We calculate the minimum direct gap of SrZrN2 (R-3m) with SCAN in VASP at several values of the biaxial strain in the (0001) plane until it equals 0.942 eV within 0.007 eV. The geometries come from an earlier relaxation with LDA. Runs can be made at -2.4, -1.6, -0.8 and 0 % only.

A first run at -2.4 % yields 0.862 eV.

Since the first run, at an end setting, already gave a value that is too low, only one side is left. Next: -1.6 %, giving 0.939 eV.

-1.6 % meets the target with 0.939 eV. Total: two runs.